At which biaxial strain in the (001) plane does Al4Bi2O9 (Pbam) have a mean nearest-neighbour distance of 1.8636 Å, within 0.0004 Å? The calculations below, done with PBEsol in VASP 6.6.1, answer this. Settings other than -1, 0, +1 and +2 % cannot be run.

I started at 0 %, which gives 1.8585 Å.

The value so far is too low. Since stretching a crystal usually moves its atoms apart, the next run was +1 %, which gave 1.8610 Å.

The last two runs give a linear estimate of about +2.0 %. The next run is at +2 %, the nearest setting, and gives 1.8637 Å.

This lies within the tolerance of the target, which ends the search.